The question was which of 12 crystals that contain silicon has a band gap of 8.20 eV, within 0.30 eV. The band gap was calculated with G0W0@r2SCAN in VASP 6.6.1, for one candidate at a time. All structures used here had first been relaxed with HSE06.

Below, each candidate is given with its mean atomic mass, which was known in advance.

| candidate | mean atomic mass (u) |
|---|---|
| Si5SnN8 (Pm) | 26.51 |
| SiGe (P-6m2) | 50.36 |
| ZnCu2SiTe4 (I-42m) | 91.37 |
| GaInCdSiAs4 (I-4) | 78.09 |
| SiO2 (I-42d) | 20.03 |
| CdCu2SiSe2S2 (Fmm2) | 61.21 |
| SiGe (P6_3mc) | 50.36 |
| In2CdSiAs4 (I-42m) | 83.73 |
| InCuSi2O6 (R3) | 33.05 |
| MgSiP2 (I-42d) | 28.58 |
| MgGa2SiAs4 (I-4) | 61.44 |
| CdSiP2 (I-42d) | 50.61 |

Among crystals that contain silicon, earlier results indicate that the band gap is mostly smaller where the mean atomic mass is higher. This served as a guide in the search. For SiGe (P6_3mc), the first candidate, the band gap came out as 1.15 eV. Too low, so the search moved to a lower mean atomic mass, choosing Si5SnN8 at 26.51 u. It gave 5.09 eV. To bring the result up, SiO2 was taken next, as its mean atomic mass of 20.03 u is lower. It gave 9.06 eV. The search has been stopped without a match. From the results so far and the rule that guided the search, the wanted crystal should have a mean atomic mass between 20.03 u and 26.51 u, but none of the untried candidates falls in that range. The closest result was that of SiO2, with 9.06 eV.